# Search over strain along [0001] under uniaxial stress for a chosen transverse strain of GaAlN2 (P3m1)

The task is to find the strain along [0001] under uniaxial stress at which the transverse strain of GaAlN2 (P3m1) reaches 0.15 %, within 0.03 %. Calculations with PBE in VASP 6.6.1 answer this. Calculations are available only at -1.5, -0.75, +0.75 and +1.5 %.

The first run is at +0.75 %. It gives -0.14 %. A result that is too low calls for a change of setting. The change is chosen because a crystal that is stretched in one direction usually shrinks across it. -0.75 % is taken next. It yields 0.14 %. This is within the tolerance. The search ends here.